Which of the crystals of four elements has the wanted volume per atom?

In this exercise, the volume per atom of 13 crystals of four elements is calculated one at a time with MACE-MPA-0+D3(BJ) in MACE until one comes within 0.700 Å³ of 22.712 Å³.

The following table gives the mean atomic mass, which is known in advance for all candidates:

| candidate | structure | mean atomic mass (u) |
|---|---|---|
| Lu2GaBiO6 | P-6m2 | 72 |
| BiSbTe2Se | Pm | 133 |
| Al3Ga2As3P2 | Cm | 51 |
| AlCd2AgTe4 | I-42m | 109 |
| Mg3Zn2CdO6 | Cm | 34 |
| Al3In2As3P2 | R3m | 60 |
| KScSn2O6 | P4/mmm | 42 |
| PtSnSe2S2 | P3m1 | 89 |
| AlGaAsP | P3m1 | 51 |
| Mo2TeSe2S | P3m1 | 85 |
| Y2GaInO6 | R3 | 46 |
| Ga6SbAs2P3 | Cm | 65 |
| Si2SnCO8 | Imm2 | 26 |

In earlier results for crystals of four elements, crystals with a higher mean atomic mass mostly show a larger volume per atom. That is the rule used here to select candidates.

As a first candidate, Mo2TeSe2S gives 20.545 Å³.

That is too low, so the next candidate should have a higher mean atomic mass: PtSnSe2S2, with 89 u. It gives 22.252 Å³.

That is within the tolerance, so this crystal is the answer, found after two runs.